### Matching a target Young's modulus within crystals that contain caesium

The question is which of 12 crystals that contain caesium has a Young's modulus of 15 GPa, within 2 GPa. The Young's modulus is calculated with MACE-MPA-0 in MACE 0.3.16, one candidate at a time. The table below lists the volume per atom for each candidate, taken from earlier calculations.

\begin{tabular}{lr}
\hline
candidate & volume per atom (Å³) \\
\hline
CsRb5Au2Ge8 (Pmm2) & 34.566 \\
CsRbCl2O6 (R3m) & 21.034 \\
CsLiTaNbO6 (R3m) & 14.153 \\
CsHg2 (cubic Laves) & 38.832 \\
Cs2ScInH6 (Fm-3m) & 19.222 \\
CsPbBr2Cl (P4/mmm) & 41.638 \\
CsLuCdS3 (Cmcm) & 29.101 \\
CsCaYTe3 (Cmcm) & 41.561 \\
Cs3PtO2 (P4\_2/mnm) & 29.180 \\
CsIBr2 (R-3m) & 42.773 \\
CsRbK2Nb4O12 (I4/mmm) & 13.771 \\
Cs4TlCl5 (I4) & 42.323 \\
\hline
\end{tabular}

Among crystals that contain caesium, a larger volume per atom has generally gone together with a lower Young's modulus in earlier results, which helps to decide which candidate to try.

The search opens with CsPbBr2Cl, for which the result is 22 GPa.

As the result is too high, the search moves to a larger volume per atom and takes CsIBr2 (42.773 Å³), which comes out at 10 GPa.

The value is too low, which points to a smaller volume per atom. The next choice, Cs4TlCl5 at 42.323 Å³, yields 14 GPa.

This result lies within the tolerance, and the crystal is the one sought.